Adjusting strain along [0001] under uniaxial stress to reach a target volume per atom for AlGaCO (P3m1)

The aim is to find the strain along [0001] under uniaxial stress at which the volume per atom of AlGaCO (P3m1) reaches 11.785 Å³, within 0.010 Å³. This is determined with PBEsol calculations in the unnamed code. Runs are available at 0, +1.2, +2.4 and +3.6 % and at no intermediate or further settings.

The first run, at 0 %, gives 11.706 Å³.

Because stretching a crystal usually gives it more volume, a value that is too low indicates which side to search. The next setting was +2.4 %, and the result was 11.874 Å³.

A linear estimate from the last two results gives about +1.1 %. The closest setting that can be used is +1.2 %, and it gives 11.788 Å³.

This meets the target within the tolerance. The search stops here, with three runs made in total.